Sought is the biaxial strain in the (001) plane at which Ca2TiSiO6 (Fm-3m) has a minimum direct gap of 2.20 eV (within 0.01 eV). Calculations with PBEsol in the unnamed plane-wave code are used for this. Only the settings 0, +1.5, +3 and +4.5 % can be used for the runs.

At 0 %, a value of 2.50 eV is found in the first run. Too high a value was returned by the first run, made at an extreme setting. This left settings on a single side, of which +3 % was taken next. It gave 2.27 eV. The last two runs are joined by a straight line, which meets the target at about +3.9 %. The nearest setting, +4.5 %, gives 2.20 eV. The result lies close enough to the target, and no further runs are needed. In total, three runs were made.

The table below lists every run described above, in the order in which it was performed.

| strain (%) | minimum direct gap (eV) |
|---|---|
| 0 | 2.50 |
| 3 | 2.27 |
| 4.5 | 2.20 |